The aim is to find, by calculation with PET-OMat-S in UPET 0.3.1, the share of S replaced by O for which the mean nearest-neighbour distance of ZrTiSeS5 (single layer) equals 2.338 Å within 0.020 Å. Calculations are available at 0, 40, 60, 80 and 100 % and at no other settings.

We begin at 80 %, where the calculation yields 1.971 Å. This is too low. Since a single run does not show in which direction to move, a second run is made at 60 %. It gives 1.989 Å. Still short of the target after a step in the correct direction, the search continues at 0 %, which gives 2.342 Å. That is close enough to the target of 2.338 Å, so no further run is needed. An interpolation between the runs places the exact value of 2.338 Å at about 0.7 %.